**Finding a crystal with a given band gap among crystals of space group Cm**

Using PBEsol+D3 in SIESTA, we look through 10 crystals of space group Cm one by one for a band gap of 0.307 eV, within 0.040 eV. For the structures, we used geometries relaxed with PBEsol. The following table lists the candidates together with their mean atomic mass, known beforehand.

| candidate | mean atomic mass (u) |
|---|---|
| Al3B2SbAs4 | 52 |
| La3Al3N2O6 | 44 |
| Al3Ga2InP6 | 43 |
| AlGaS3 | 39 |
| AlGa3SbAs3 | 73 |
| AlGaIn2As4 | 78 |
| AlGaSe3 | 67 |
| NaLiP2Se4 | 51 |
| AlGaIn2P4 | 56 |
| AlGaTe3 | 96 |

The choice is guided by earlier results for crystals of space group Cm, in which candidates with a higher mean atomic mass mostly have a smaller band gap.

1. The search begins with AlGaSe3, giving 0.753 eV.
2. Too high, then, so we look for a higher mean atomic mass and pick AlGaIn2As4 (78 u). The result is 0.320 eV.

This crystal is the one sought, which ends the search after two runs.